## Finding the share of Pd replaced by Li that gives Ni2Pd4Ge3 (Amm2) the wanted lattice parameter a

For Ni2Pd4Ge3 (Amm2), I look for the share of Pd replaced by Li that brings the lattice parameter a to 3.591 Å, with a tolerance of 0.010 Å. Each run is a PET-OMat-S calculation in UPET 0.3.1. For this question, I am limited to 0, 6.25, 12.5 and 25 %.

I begin at 25 %, which gives 3.370 Å. Since I began at an extreme setting and the value was too low, every remaining candidate lies on one side of it. I therefore move to 12.5 % and obtain 3.459 Å. The change was in the right direction, though not large enough. A run further on, at 6.25 %, yields 3.540 Å. From the last two runs, a straight line suggests about 2.3 %. I take 0 %, the nearest available setting, which gives 3.588 Å. The result is close enough to the target, so I end the search after four runs.